We seek the biaxial strain in the (110) plane that brings the density of ZrGeO4 (I-4m2) to 5.16 g/cm³. The tolerance is 0.01 g/cm³. Calculations use LDA in GPAW. Calculations are available only at 0, +1.5, +3 and +4.5 %.

We start at 0 %. This gives 5.23 g/cm³. The value so far is too high. Since stretching a crystal usually lowers its density, the next run uses +3 %. It gives 5.10 g/cm³. A linear estimate from the last two runs gives about +1.6 %. We run at +1.5 %, the closest setting, and obtain 5.16 g/cm³. The target is reached within the tolerance. In total, three runs were made.